Strain along [001] under uniaxial stress needed for a given volume per atom in Fe2NiPt (P4mm)

The question here is at which strain along [001] under uniaxial stress the volume per atom of Fe2NiPt (P4mm) reaches 12.935 Å³, within 0.005 Å³. It is answered with MACE-MPA-0 calculations in MACE 0.3.16. Calculations for this entry are available only at 0, +1, +2 and +3 %.

At 0 %, the starting point, the calculation yields 12.909 Å³. The value so far is too low, and since stretching a crystal usually gives it more volume, the next setting to try is +2 %, which gives 12.965 Å³. A linear estimate from the last two results puts the target near +0.9 %, so the next run is at +1 %, the closest setting available, and gives 12.934 Å³. The result lies within the allowed deviation from the target, so the search ends after three runs.